For RhO2 (rutile), the goal is a mean nearest-neighbour distance of 1.924 Å within 0.001 Å, and PBEsol calculations in SIESTA 5.4.2 are used to find the pressure that achieves it. Runs were possible at 0, 1.5, 3 and 6 GPa and at no other settings, which limits the question to these points.

The first run, at 0 GPa, gives 1.940 Å.
The value so far was too high. Because pressure usually brings the atoms closer together, the next run used 1.5 GPa, which gave 1.936 Å.
From the last two runs, a linear estimate puts the target at roughly 6.0 GPa. At 6 GPa, the closest setting available, the result is 1.924 Å.
The result falls within the tolerance, which ends the search after three runs.